The question is at which pressure the lattice parameter c of TaPtIrW (Pmm2) reaches 4.886 Å, within 0.003 Å. Calculations with r2SCAN in VASP answer it. The set of accessible settings is limited to 0, 4, 8 and 12 GPa.

The first run is made at 0 GPa. It gives 4.908 Å. The current value is too high. It is known that pressure usually shortens the lattice parameters. The next setting is chosen on that basis. The run uses 8 GPa. It gives 4.866 Å. By a straight line through the last two points, the target lies near 4.2 GPa. 4 GPa is the nearest setting available. It yields 4.886 Å. The condition is fulfilled. No further runs are needed.

The table that follows records each run of the procedure above in its order of execution.

| pressure (GPa) | c (Å) |
|---|---|
| 0 | 4.908 |
| 8 | 4.866 |
| 4 | 4.886 |